The aim is to find, among 13 crystals that contain hafnium, a crystal with a density of 3.38 g/cm³ within 0.30 g/cm³. Candidates are calculated one after another with PBE in the unnamed plane-wave code. The table below lists the mean atomic mass of each candidate, which is already known.

```
candidate	structure	mean atomic mass (u)
Hf2N	I4/mmm	123.7
La3Hf	Fm-3m	148.8
HfSbH5	R-3m	43.6
HfSi2	Imma	78.2
HfMoC2	P4/mmm	74.6
Hf2C	R-3m	123.0
Hf3NbO	R-3m	128.9
Hf2TaN4	Cmmm	84.9
HfSi2B4	Pmmm	39.7
HfAl2N3	P6_3mc	45.7
Hf3H2	P-3m1	107.5
HfSi2O6	C222	36.7
HfB4	R-3m	44.3
```

Earlier results for crystals that contain hafnium show that those with a higher mean atomic mass mostly have a higher density. This guides the choice of candidates.

First in line is HfAl2N3, with a calculated value of 6.23 g/cm³. This is too high, so a crystal with a lower mean atomic mass is tried next: HfSi2B4, whose mean atomic mass is 39.7 u. It gives 5.99 g/cm³. Too high. A lower mean atomic mass should help, so HfSi2O6 (36.7 u) comes next and yields 3.54 g/cm³. This is the crystal that was sought, and no further candidates need to be checked.